The question addressed here is at which biaxial strain in the (0001) plane the volume per atom of Al2PN (R3m) comes to 15.479 Å³, allowing a deviation of 0.040 Å³. Calculations with PBE, run in Quantum ESPRESSO, are used to answer it. Runs can be carried out at -1.5, -0.75, 0, +0.75 and +1.5 % and at no other settings.

The search begins at 0 %, where the result is 15.306 Å³.

The value so far was too low, and since stretching a crystal usually gives it more volume, the search moved to +0.75 %, which gave 15.488 Å³. As this lies within the tolerance of the target, the search ended at this point.